To establish the biaxial strain in the (100) plane at which the strain normal to the plane of SrSnO3 (Imma) equaled -0.7 % to within 0.1 %, a series of r2SCAN calculations was run in VASP. Only the settings -2, -1, +1 and +2 % were available for the calculations.

We started at +2 % and obtained -1.3 %.

The value obtained so far was too low. Since a crystal that is stretched in a plane usually gets thinner across it, the search moved to -1 %, which gave 0.7 %.

A linear estimate based on the last two runs gave about +1.1 %, and the next calculation was made at the nearest setting, +1 %. It gave -0.6 %.

With this value within the tolerance, the search ended.